The biaxial strain in the (10-10) plane that brings Ti2O3 (R-3c) to a chosen density

This search looks for the biaxial strain in the (10-10) plane that gives Ti2O3 (R-3c) a density of 4.544 g/cm³, within 0.010 g/cm³. Each run is a calculation with PBE in VASP. The calculations could be run only at -1, 0, +1 and +2 %.

The first run, at 0 %, gives 4.525 g/cm³.

So far the value is too low. Physics tells us that stretching a crystal usually lowers its density. That points the search toward -1 %. The run there gives 4.573 g/cm³. No setting hits the target. The results for -1 % and 0 %, two neighbouring settings, bracket 4.544 g/cm³. Both miss by more than the tolerance. The nearest is 0 %, which gives 4.525 g/cm³. Drawing a straight line between the two results puts the target at roughly -0.4 %.